The task is to find the biaxial strain in the (0001) plane at which AlGaCu2O4 (P-3m1) has a band gap of 3.38 eV. A deviation of 0.01 eV is allowed. Each run uses PBE0 in VASP 6.6.1. The structures used here come from an earlier relaxation with PBE. Only a fixed set of settings is available. These are 0, +1, +2 and +3 %.

The first run is at 0 %. It gives 3.43 eV. The first run used the setting at one end of the range, and its result was too high. Only settings on one side of it are left. The next run uses +2 %. It gives 3.32 eV. A linear estimate from the last two runs points to about +0.9 %. We take the nearest setting, +1 %. The result is 3.38 eV. The search ends here. At +1 % the value is 3.38 eV, which meets the target of 3.38 eV. It took three runs.

Every run from this section appears in the following table. The rows follow the order of the runs.

```
strain (%)  band gap (eV)
0                    3.43
2                    3.32
1                    3.38
```